Control of transverse strain in AgF (rock salt) by strain along [001] under uniaxial stress

For AgF (rock salt), we seek the strain along [001] under uniaxial stress that yields a transverse strain of -1.0 % to within 0.1 %, by means of LDA calculations in VASP. The settings considered here are limited to -2.4, -1.2, +1.2 and +2.4 %.

The search begins at -2.4 %, where the value is 1.1 %. The present value is too high. Because a crystal that is stretched in one direction usually shrinks across it, the appropriate next setting is -1.2 %, and this yields 0.6 %. A linear estimate based on the last two runs places the target near +2.6 %. The closest setting available is +2.4 %, which yields -1.0 %. The result agrees with -1.0 % to within the tolerance, so the search ends here, after three runs in total.

For reference, the complete set of runs is given below in order of execution.

```
strain (%)  transverse strain (%)
-2.4                          1.1
-1.2                          0.6
2.4                          -1.0
```